The 11 candidates are crystals of space group I-42m, and the aim is a maximum zone-centre phonon frequency without LO shift of 688 cm⁻¹ within 20 cm⁻¹. Calculations use PBEsol in the unnamed plane-wave code, one candidate per run.

Earlier calculations give the following values of mean nearest-neighbour distance for the candidates.

| candidate | mean nearest-neighbour distance (Å) |
|---|---|
| TlCd2AgSe4 | 2.6189 |
| BaCaZr2O6 | 2.1912 |
| Mg2GaAuS4 | 2.3480 |
| SrLaNb2O6 | 2.1427 |
| Mg2InAgS4 | 2.4584 |
| Zr2HfTiSe8 | 2.5585 |
| NaMg2AlTe4 | 2.7110 |
| ZnCd3S4 | 2.4014 |
| YScAl2O6 | 1.9352 |
| Cu3PS4 | 2.1607 |
| KMg2GaS4 | 2.4149 |

The choice was guided by earlier results for crystals of space group I-42m: where the mean nearest-neighbour distance is larger, the maximum zone-centre phonon frequency without LO shift is mostly lower. A first calculation, for Mg2GaAuS4, gives 355 cm⁻¹. Too low. Next comes YScAl2O6, whose mean nearest-neighbour distance is smaller (1.9352 Å). Result: 816 cm⁻¹. A linear estimate from the last two results places the target near a mean nearest-neighbour distance of 2.0498 Å. The closest remaining candidate, SrLaNb2O6 at 2.1427 Å, gives 687 cm⁻¹. The target of 688 cm⁻¹ is met by this crystal. The search is complete after three runs.